This workflow looks for the strain along [0001] under uniaxial stress that brings the transverse strain of Si4PbC5 (R3m) to 0.128 %, allowing a deviation of 0.010 %, and answers the question with PBE calculations in VASP. No runs can be made between the listed settings, which are -1, -0.5, +0.5 and +1 %.

The initial run is made at −0.5 % and returns 0.066 %.

The value obtained so far is too low. Because a crystal that is stretched in one direction usually shrinks across it, the search moves to −1 %, which gives 0.134 %. With this, the target of 0.128 % is met within the tolerance, and no further runs are needed.